For In7Cu2Ag2Au (P2), the question is at which pressure the lattice parameter c reaches 5.3273 Å, within 0.0060 Å. Calculations with r2SCAN in VASP answer it one run at a time. Only the following settings can be computed: 0, 2, 4 and 6 GPa.

We begin at 4 GPa, which gives 5.3525 Å. The value so far is too high. Since pressure usually shortens the lattice parameters, the next setting to try is 6 GPa, on the side this points to. It gives 5.3281 Å. The target of 5.3273 Å has now been reached closely enough, and the search finishes after two runs.